Which of 8 crystals that contain thorium has a shear modulus of 212.29 GPa, within 1.00 GPa? The shear modulus is calculated for one candidate at a time with PBEsol in the unnamed plane-wave code. As a starting point, the table below gives the mean nearest-neighbour distance of each candidate, taken from earlier calculations.

| candidate | structure | mean nearest-neighbour distance (Å) |
|---|---|---|
| ThGeO4 | I4_1/amd | 1.8611 |
| Th2BiIO2 | P4mm | 2.6885 |
| ThAs2 | P4/nmm | 2.9304 |
| ThPd | Pnma | 2.9495 |
| Th2AsPTe2 | P-4m2 | 3.0450 |
| ThB12 | Fm-3m | 1.8229 |
| ThIn4C4 | I4/m | 2.2701 |
| ThAl4Co | Cmcm | 2.5650 |

Earlier results for crystals that contain thorium show a tendency for the shear modulus to be lower when the mean nearest-neighbour distance is larger. This is used to guide the selection.

The search begins with ThPd. Its shear modulus is 21.22 GPa.

This is too low, so a crystal with a smaller mean nearest-neighbour distance comes next: ThB12, whose mean nearest-neighbour distance is 1.8229 Å. It gives 212.70 GPa.

With this result, the crystal sought has been found, after two runs in total.